The target is a lattice parameter a of 6.4494 Å for CdTe (zinc blende), with a tolerance of 0.0080 Å. The pressure is varied between runs, each calculated with PBEsol in Quantum ESPRESSO. At settings other than 0, 1, 2 and 4 GPa, no runs could be done.

The search begins at 0 GPa, where the result is 6.5014 Å.

It is known that pressure usually shortens the lattice parameters. With the current value too high, the search therefore moves to 2 GPa, where the result is 6.4088 Å.

A linear estimate from the last two results places the target near 1.1 GPa. The run is made at 1 GPa, the closest available setting, and yields 6.4526 Å.

Since this value satisfies the tolerance, the search terminates after three runs.